**Reaching a wanted density in TaWTe2Se2 (P-6m2) by adjusting the biaxial strain in the (0001) plane**

The question for TaWTe2Se2 (P-6m2) is this: at which biaxial strain in the (0001) plane does its density come to 9.59 g/cm³, within 0.01 g/cm³? Calculations with PBE+D3(BJ) in VASP will tell us. The calculations, however, can be carried out only at -0.75, 0, +0.75 and +1.5 %, so any answer has to come from among these settings.

Our first run is made at +0.75 % and returns 9.51 g/cm³. So far the result is too low. Physics tells us that stretching a crystal usually lowers its density, and following that hint we move to -0.75 %, where the value comes out at 9.68 g/cm³.

The straight line through the two most recent runs crosses the target at about +0.04 %. Taking the closest available setting, 0 %, we find 9.59 g/cm³. The result therefore lies close enough to the target of 9.59 g/cm³, and we stop after three runs.